# MgTiO3 (I4/mcm): the pressure required for a given density

The question was at which pressure the density of MgTiO3 (I4/mcm) reaches 3.77 g/cm³, within 0.01 g/cm³. It was answered by calculations with PBE in SIESTA 5.4.2. Only 0, 2, 4 and 6 GPa are available as settings for these runs.

First, a run at 0 GPa was made, giving 3.73 g/cm³. The run so far gave a value that is too low, and pressure raises the density. This points towards 2 GPa, which was run next and gave 3.77 g/cm³. At 2 GPa, the value of 3.77 g/cm³ meets the target. The search took two runs.